Calculations with MACE-MPA-0 in MACE were made, one candidate at a time, to find which of 11 crystals that contain potassium reached a volume per atom of 22.63 Å³, within 1.00 Å³. The table below gives the mean atomic mass of every candidate, which was known beforehand.

<table>
<tr><th>candidate</th><th>structure</th><th>mean atomic mass (u)</th></tr>
<tr><td>KMgScH6</td><td>P-6m2</td><td>12.7</td></tr>
<tr><td>KNaSe</td><td>Pnma</td><td>47.0</td></tr>
<tr><td>K3As5O9</td><td>P31m</td><td>37.4</td></tr>
<tr><td>K6TaNbS16</td><td>C2</td><td>42.6</td></tr>
<tr><td>K2NbCuO4</td><td>P-6m2</td><td>37.3</td></tr>
<tr><td>RbK3Te4Se</td><td>Imm2</td><td>88.0</td></tr>
<tr><td>KI</td><td>CsCl type</td><td>83.0</td></tr>
<tr><td>K2SrC2O6</td><td>R-3m</td><td>26.0</td></tr>
<tr><td>KLaTi2O6</td><td>Fm-3m</td><td>37.0</td></tr>
<tr><td>Rb2KTa2NbO9</td><td>P3m1</td><td>53.9</td></tr>
<tr><td>K2SnI6</td><td>P4/mnc</td><td>106.5</td></tr>
</table>

For crystals that contain potassium, a higher mean atomic mass had mostly coincided with a larger volume per atom in earlier results, so candidates were selected with this in mind. The first candidate was KNaSe, whose volume per atom came out as 28.62 Å³. As the result lay above the target, KLaTi2O6 was taken next for its lower mean atomic mass of 37.0 u, and it gave 12.09 Å³. The last two results, joined by a straight line, pointed to a mean atomic mass of about 43.4 u. The nearest remaining candidate, K6TaNbS16 with 42.6 u, gave 26.75 Å³. The result was too high. A candidate with a lower mean atomic mass was therefore chosen, K2NbCuO4 at 37.3 u, and it gave 16.29 Å³. Since the result was too low, the next candidate was chosen with a higher mean atomic mass. This was K3As5O9 (37.4 u), which gave 21.10 Å³. The closest value obtained was 21.10 Å³, for K3As5O9. The results up to that point, read together with the rule used to choose candidates, indicated that the wanted crystal would have a mean atomic mass between 37.4 u and 42.6 u. Because no remaining candidate had a mean atomic mass within that range, the search was concluded after five runs without a match.